HfO2 (Pca2_1): the pressure that gives a shortest interatomic distance of 2.036 Å within 0.001 Å is sought. Each run uses PBE in the unnamed plane-wave code. The available settings are -1, 0, 0.3, 1.5, 3, 5 and 10 GPa, and no others can be run.

First run at 0 GPa gives 2.045 Å.

As pressure usually brings the atoms closer together, a value that is too high calls for a step toward 0.3 GPa. That run gives 2.044 Å.

A straight line through the last two runs reaches the target near 2.70 GPa. Nearest available setting 3 GPa gives 2.039 Å.

Drawing a line through the last two results gives about 4.62 GPa. At 5 GPa the result is 2.035 Å.

This is within tolerance of the target, so the search ends.